For CaPb3 (Cu3Au type), the share of Pb replaced by Sn required to bring the volume per atom to 27.832 Å³, within 0.200 Å³, was established by a series of r2SCAN calculations with VASP. Only the settings 0, 33.3, 66.7 and 100 % could be sampled in the calculations.

A first run at 0 % gave 29.787 Å³. The first run sat at the edge of the available settings and exceeded the target. The search therefore moved inward to 66.7 %, where the result was 27.788 Å³.

The target of 27.832 Å³ is thus met within the tolerance, and the search was concluded after two runs. Exactly 27.832 Å³ would be reached at approximately 65.2 %, as estimated by interpolation between the runs.